# Finding the pressure that gives ScPb2SbO6 (P4/mmm) a chosen band gap

The question is which pressure brings the band gap of ScPb2SbO6 (P4/mmm) to 2.21 eV, within 0.01 eV. Runs with PBE in VASP 6.6.1 are used to find it. Only the settings 0, 2, 4, 6 and 8 GPa are accessible in the calculations.

At 0 GPa, the result is 2.18 eV. The first run was made at an extreme setting. Its result was too low. This left only the settings on one side as candidates. The next choice was 4 GPa, which gave 2.23 eV. A linear estimate puts the target at roughly 2.4 GPa. The nearest setting, 2 GPa, gives 2.21 eV. The target was 2.21 eV, and this result lies within the tolerance. The search therefore ends.